The question addressed here was at which biaxial strain in the (001) plane the mean nearest-neighbour distance of AlGaIn3As3P2 (Cm) would equal 2.476 Å to within 0.001 Å. It was answered with PBEsol calculations in VASP. The grid of settings comprised 0, +1, +2 and +3 % only.

A first calculation was made at 0 % and gave 2.468 Å. Because stretching a crystal usually moves its atoms apart, and the result up to that point was too low, +2 % was chosen next. It gave 2.485 Å.

The straight line through the previous two runs crossed the target at about +0.9 %. At +1 %, the setting nearest to this, the value was 2.476 Å. With this result inside the tolerance, the search ended.